# Search for the pressure that gives Y2Hf2O7 (Fd-3m) a target maximum zone-centre phonon frequency without LO shift

The question is at which pressure the maximum zone-centre phonon frequency without LO shift of Y2Hf2O7 (Fd-3m) reaches 797.99 cm⁻¹, within 3.00 cm⁻¹. Calculations with SevenNet-0 in SevenNet answer it. The set of accessible settings is limited to 0, 4, 8 and 16 GPa.

Run 1: 0 GPa. Result: 780.94 cm⁻¹. Run 1 used the outermost setting. The value was below the target. Settings past this end do not exist. The search therefore continues inward with 4 GPa. This run gives 798.46 cm⁻¹. This lies within the tolerance. The search ends after two runs.